The task is to locate the pressure at which HfTi2O6 (C222) reaches a minimum direct gap of 3.98 eV, with a tolerance of 0.01 eV. Calculations were done with PBE in Quantum ESPRESSO. Only the following settings can be checked: 0, 1, 2 and 4 GPa.

Starting at 1 GPa yields 3.87 eV. That is too low, and one run does not show which way to go. A second run at 4 GPa gives 3.98 eV. That is within tolerance of the target, so the search stops here.